There are 15 films with (11-20) faces to choose from. The aim is a surface energy of 1.86 J/m², within 0.09 J/m². Candidates are calculated one after the other with PBEsol in Quantum ESPRESSO.

The following table lists the mean nearest-neighbour distance of the candidates. Each value is taken from earlier calculations.

```
candidate	crystal structure	film	mean nearest-neighbour distance (Å)
Hf2AgN3(11-20)	R-3m	6.5 Å	2.02
CdPb4Te4S(11-20)	R3m	4.4 Å	2.86
TiCuO2(11-20)	R-3m	4.4 Å	1.87
VGe2Sb(11-20)	R3m	3.6 Å	2.41
TiNbCN(11-20)	P3m1	8.9 Å	2.07
Co2NiSi6(11-20)	P-3m1	7.5 Å	2.29
TiAs(11-20)	NiAs type	9.0 Å	2.51
MgCd2S3(11-20)	P3m1	4.1 Å	2.41
TiMoN2(11-20)	P-6m2	7.2 Å	2.02
PdS(11-20)	NiAs type	5.4 Å	2.40
Al2Co(11-20)	CdI2 type	4.1 Å	2.37
ZrHf2CN(11-20)	R3m	9.7 Å	2.15
Co3Si2(11-20)	P-6m2	7.5 Å	2.26
CrTe(11-20)	NiAs type	4.0 Å	2.71
CoAgSi4(11-20)	R-3m	7.6 Å	2.30
```

Earlier results for films with (11-20) faces help here. In them, mean nearest-neighbour distance and surface energy mostly move in opposite directions. The choice of candidate follows from this.

Al2Co(11-20) is the first candidate. It gives a surface energy of 1.76 J/m². This is below the target. A smaller mean nearest-neighbour distance should help. CoAgSi4(11-20) has a mean nearest-neighbour distance of 2.30 Å, and its result is 1.18 J/m². The value for CoAgSi4(11-20) went away from the target. This contradicts the rule of thumb. The mean nearest-neighbour distance is only part of the picture. The search goes on from here. Since the result is too low, the next candidate has a smaller mean nearest-neighbour distance. It is TiNbCN(11-20), whose mean nearest-neighbour distance is 2.07 Å. The calculation gives 2.63 J/m². A linear estimate suggests a mean nearest-neighbour distance of about 2.19 Å. No remaining candidate is closer to this than ZrHf2CN(11-20), at 2.15 Å. The calculation gives 2.78 J/m². The result for ZrHf2CN(11-20) moved away from the target. This goes against the rule of thumb. So the mean nearest-neighbour distance is not all that counts. The search goes on. Since the result is too high, the next candidate has a larger mean nearest-neighbour distance. It is Co2NiSi6(11-20), whose mean nearest-neighbour distance is 2.29 Å. The calculation gives 1.88 J/m². This crystal meets the target within the tolerance. No further candidates are needed.